**Target effective hole mass among crystals that contain oxygen**

Target: an effective hole mass of 0.7 mₑ within 0.1 mₑ, among 9 crystals that contain oxygen. Each candidate is calculated in turn with HISS in the unnamed code.

Earlier calculations provide the minimum direct gap of every candidate, listed below.

```
candidate,structure,minimum direct gap (eV)
Y2TaN3O,Immm,1.78
InCuO2,R-3m,3.69
LuGaO3,R-3c,6.91
ScGaO3,R-3c,6.65
Zn2SiSnO6,R3,5.48
SiGeSn2O8,I-4m2,5.17
La2TaN3O,Immm,1.80
Li3AlGa2O6,P-31m,8.08
HfZn2SiO6,R3,6.56
```

In earlier results for crystals that contain oxygen, the effective hole mass is mostly larger where the minimum direct gap is larger. Candidates are chosen accordingly.

First candidate: HfZn2SiO6, giving 3.3 mₑ.

Too high, hence a smaller minimum direct gap. Y2TaN3O, at 1.78 eV, gives 0.3 mₑ.

The last two results, joined by a straight line, reach the target at a minimum direct gap of about 2.42 eV. Of the remaining crystals, La2TaN3O with 1.80 eV is closest. It gives 0.4 mₑ.

Too low. Next is InCuO2, whose minimum direct gap is larger at 3.69 eV, giving 2.3 mₑ.

Minimum direct gap of the wanted crystal, as inferred from the results and the search rule: between 1.80 eV and 3.69 eV. No untried candidate lies in this range, so the search stops here. The closest value, 0.4 mₑ, belongs to La2TaN3O.